**Search over biaxial strain in the (0001) plane for a target volume per atom of AlSb (wurtzite)**

I wanted to find the biaxial strain in the (0001) plane at which the volume per atom of AlSb (wurtzite) reaches 31.4 Å³, within 0.1 Å³, using optB88-vdW calculations in CP2K 2026.2. Calculations can be carried out at 0, +0.75, +1.5 and +2.25 % and at no other setting.

I started at +1.5 % and obtained 31.0 Å³. At this point the result is too low. I know that stretching a crystal usually gives it more volume, so the next setting to try is +2.25 %. It gave 31.3 Å³. The result lies within the tolerance of the target, so no further runs are needed.